The aim here is to find the pressure at which SrHfAl2O6 (P4/mmm) has a density of 7.123 g/cm³, give or take 0.020 g/cm³. Each run uses PBEsol in VASP. For this, the options are 0, 5, 10 and 15 GPa, with nothing outside that list.

Run one is at 15 GPa and comes out at 7.417 g/cm³.

5 GPa comes next, because the value is too high and pressure raises the density. This run gives 7.127 g/cm³. Close enough to 7.123 g/cm³, so no further runs are needed.